**Locating the pressure that sets the lattice parameter c of Ga2PN (P3m1)**

We sought the pressure at which the lattice parameter c of Ga2PN (P3m1) reaches 5.73 Å, within 0.01 Å, using SevenNet-l3i5 calculations in SevenNet. Only the settings 0, 2.5, 5 and 10 GPa can be computed.

The first run, at 5 GPa, gave 5.76 Å. So far the result is too high. It is known that pressure usually shortens the lattice parameters. The search therefore moves to 10 GPa. There the value is 5.73 Å. This meets the tolerance. In total, the search required two runs.